A search among crystals that contain titanium for a chosen mean nearest-neighbour distance

Using PBE in Quantum ESPRESSO 7.5, I calculated the mean nearest-neighbour distance for one candidate at a time, to find which of 15 crystals that contain titanium reaches 2.154 Å within 0.030 Å.

The known values of mean atomic mass for the candidates are these:

| candidate | structure | mean atomic mass (u) |
|---|---|---|
| TiTaRu2 | Heusler | 107.74 |
| TiNiGe | half-Heusler | 59.73 |
| Ti2PdPtSi2 | Pmn2_1 | 75.57 |
| TiCu | Pnma | 55.71 |
| Ti2Al3PtRu4 | R3m | 77.60 |
| Zr2TiC3 | Immm | 44.39 |
| Ti3Ta2Nb2N7 | R3m | 56.38 |
| TiFeNiPt | Pmmm | 89.37 |
| Ti2NbVO8 | Pmmm | 30.63 |
| TiAg2WO6 | R3 | 54.34 |
| TiTaAl4 | Amm2 | 56.12 |
| Ti4Ru2CN | P-3m1 | 52.45 |
| HfTi3N4 | P4/mmm | 47.26 |
| TiSi2Ge4Sn | P222_1 | 64.16 |
| BaSr2Ti3O9 | Cmmm | 40.01 |

To choose the next candidate, I relied on earlier results for crystals that contain titanium: those with a higher mean atomic mass mostly show a larger mean nearest-neighbour distance.

1. The first candidate was TiTaAl4, for which the mean nearest-neighbour distance came out as 2.732 Å.
2. This value is too high. A lower mean atomic mass was called for, so I chose Ti2NbVO8, at 30.63 u, which gave 1.979 Å.
3. A straight line through the last two results puts the target at a mean atomic mass of about 36.55 u. Of the candidates left, BaSr2Ti3O9 comes nearest, at 40.01 u, and it gave 2.137 Å.

This is the crystal sought. The search took three runs in total.